We seek the thickness of a film with (110) faces at which Al2Ru (I4/mmm) has a surface energy of 1.867 J/m². A deviation of 0.005 J/m² is accepted. The surface energy is calculated with PET-MAD-S 1.6, using UPET 0.3.1. Only the settings 4.5, 8.9, 13.4 and 17.8 Å can be computed. Values between them are not available.

The search starts at 17.8 Å, which gives 1.851 J/m².

The value from the first run is too low. That run used the outermost setting, so nothing lies further in that direction. We therefore turn to 8.9 Å, and obtain 1.909 J/m².

The target lies between the results at 8.9 Å and 17.8 Å. The next run is therefore at 13.4 Å, between the two. It gives 1.865 J/m².

This lies within the tolerance of the target, so the search ends.